Pressure as a means of setting the maximum zone-centre phonon frequency without LO shift of Ir (hcp)

The aim is to find, by calculation with PET-OMat-S in UPET, the pressure for which the maximum zone-centre phonon frequency without LO shift of Ir (hcp) equals 216.8 cm⁻¹ within 1.0 cm⁻¹. Calculations are available at 0, 5, 10, 15 and 20 GPa and at no other settings.

The search opens with a run at 0 GPa, which gives 194.3 cm⁻¹. Since the first run sat at a limit of the range and undershot, the remaining candidates all lie on one side. Of these, 10 GPa comes next, with a result of 213.8 cm⁻¹. The last step went in the right direction but not far enough, so the next run goes further, to 15 GPa. It gives 217.2 cm⁻¹. With this result inside the tolerance, the search stops here, having taken three runs.